Finding the biaxial strain in the (0001) plane that gives Hf3Se5S (R3) a target strain normal to the plane

At which biaxial strain in the (0001) plane does the strain normal to the plane of Hf3Se5S (R3) reach 0.345 %, within 0.040 %? We answer this with rev-vdW-DF2 calculations in VASP 6.6.1. Our choice is restricted to -1, -0.5, +0.5 and +1 %, because these are the only settings at which a run can be done.

Our first calculation is at +0.5 %. It gives -0.213 %. At this point the value is too low. Recall that a crystal that is stretched in a plane usually gets thinner across it. Following this, we move to -0.5 %, which gives 0.213 %.

A linear estimate from the last two runs puts the target near -0.81 %. We run at -1 %, the closest available setting, and get 0.427 %. The target of 0.345 % falls between the results for -1 % and -0.5 %, but both miss it by more than the tolerance. Of the two, -1 % is closer, giving 0.427 %. Interpolating linearly between them, we would reach 0.345 % at about -0.81 %.